The aim here is to find the share of S replaced by Se at which FeCo8S8 (Fm-3m) has a density of 6.879 g/cm³, within 0.060 g/cm³. The calculations use PET-OMat-S in UPET. Runs exist for 0, 37.5, 50, 75 and 100 % and for no other settings.

A first calculation at 100 % comes out at 6.995 g/cm³. An extreme setting was tried first. The value there is too high. Only one direction is left open. Setting 50 % is run next. It yields 6.280 g/cm³. Somewhere between 50 % and 100 % the target is reached. A run at 75 %, in that range, gives 6.671 g/cm³. Neither 75 % nor 100 % gives a result within the tolerance, although the target of 6.879 g/cm³ lies between them and no setting sits in between. The best available is 100 %, which gives 6.995 g/cm³. Drawing a straight line between the two results, the target would be reached at roughly 91 %.